Which of 14 crystals of space group I-4m2 has a Fermi velocity of 3.163 ×10⁵ m/s, to within 0.400 ×10⁵ m/s? Each candidate is calculated in turn with PBEsol in GPAW 26.7.0.

The candidates and their volume per atom, taken from earlier calculations, are shown below.

```
candidate,volume per atom (Å³)
GaSi,16.779
TiGa2Ag,15.943
TiCu2Ag,13.938
TiAlAgRu,14.847
Ni2PdPt,12.780
MnFeNi2,11.252
MgCdGe,22.154
AlSb,22.605
PtGe,16.747
AlCuAu2,15.090
InGe,21.965
TiAl2Ag,15.987
NiPtGe,14.895
AlCuAg2,14.861
```

For crystals of space group I-4m2, previous results suggest that the Fermi velocity is mostly higher when the volume per atom is larger, and the candidates are chosen with this in mind. The first candidate is AlCuAu2, with a Fermi velocity of 9.329 ×10⁵ m/s. Since this lies above the target, the next candidate is MnFeNi2, with a smaller volume per atom of 11.252 Å³. It gives 2.343 ×10⁵ m/s. On a linear estimate, the target corresponds to a volume per atom near 11.702 Å³. Among the remaining crystals Ni2PdPt is closest, at 12.780 Å³, and its result is 2.551 ×10⁵ m/s. As the result is too low, the search moves to a larger volume per atom, choosing TiCu2Ag (13.938 Å³). This gives 2.755 ×10⁵ m/s. This is too low, so a crystal with a larger volume per atom is tried next: TiAlAgRu, whose volume per atom is 14.847 Å³. It gives 3.441 ×10⁵ m/s. This is the crystal that matches 3.163 ×10⁵ m/s, so the search finishes here.